Which of the crystals that contain zinc has the wanted electron mean free path at 300 K

The aim is an electron mean free path at 300 K of 6 nm, within 1 nm, among 13 crystals that contain zinc. Each candidate gets its own PBEsol calculation in the unnamed plane-wave code. From earlier runs, the Drude plasma energy of each candidate is as follows.

| candidate | structure | Drude plasma energy (eV) |
|---|---|---|
| Zn3Pt | P-6m2 | 7.002 |
| ZnPd | P4/mmm | 7.266 |
| LaZnSi | P6_3/mmc | 3.498 |
| ZrZn2 | cubic Laves | 4.048 |
| HfZn2 | cubic Laves | 3.936 |
| Li3Zn2 | R-3m | 6.471 |
| Y3Zn2Cu | P4/mmm | 3.431 |
| Y3Zn2Pd | P4/mmm | 3.608 |
| BaZn | CsCl type | 5.075 |
| ZnPt | WC type | 7.729 |
| LiZnGe | P6_3mc | 6.754 |
| CaZn5 | P6/mmm | 6.193 |
| ZnPt | P4/mmm | 7.463 |

Previous data on crystals that contain zinc link a higher Drude plasma energy to a longer electron mean free path at 300 K in most cases, and that steers which candidate comes next.

The search starts with HfZn2, whose electron mean free path at 300 K comes out at 2 nm.

Below target, so the next pick is ZrZn2, whose Drude plasma energy, 4.048 eV, is higher. Result: 2 nm.

With the value too low, BaZn comes next for its higher Drude plasma energy of 5.075 eV, and it gives 6 nm.

That matches the target within tolerance, and the search ends with this crystal.